We search for the biaxial strain in the (0001) plane at which the density of C (R-3m) reaches 2.45 g/cm³ within 0.01 g/cm³, using LDA calculations in GPAW. The available settings are limited to -3.6, -2.4, -1.2 and 0 %.

At 0 %, the first calculation yields 2.32 g/cm³.

So far the result is too low. From physics, stretching a crystal usually lowers its density. This points to -2.4 %, and the run gives 2.45 g/cm³. The search therefore ends after two runs, since the result falls within the tolerance.